### Selecting from crystals of space group P1 by band gap

The band gap is to be 1.712 eV, within 0.200 eV, for one of 14 crystals of space group P1. Candidates are calculated singly with PBE, using CP2K 2026.2. The crystal structures had previously been relaxed with PBEsol.

Known values of mean atomic mass for the candidates:

| candidate | mean atomic mass (u) |
|---|---|
| Zn5TeSeS3 | 63 |
| La3Y3TaNbSe14 | 94 |
| Sc3Ga4InN8 | 40 |
| HfSi4Ge3O16 | 32 |
| LiAg3C2O6 | 38 |
| Te5Se7 | 99 |
| La3Y3TaNbS14 | 64 |
| Sc2Al4GaInO12 | 29 |
| SiGe2CN4O2 | 27 |
| La3Y3TaNbO14 | 54 |
| ZrHf2Si3O12 | 40 |
| Al3Ga2In6BSb12 | 99 |
| YAlGaN3 | 38 |
| Zn10TeSe3S6 | 61 |

For crystals of space group P1, earlier results show the band gap is mostly smaller where the mean atomic mass is higher. That points the way. We begin with Sc2Al4GaInO12, which gives 3.582 eV. Too high, so Zn10TeSe3S6 is tried next, with its higher mean atomic mass of 61 u. Result: 1.690 eV. This crystal therefore meets the requirement, which ends the search.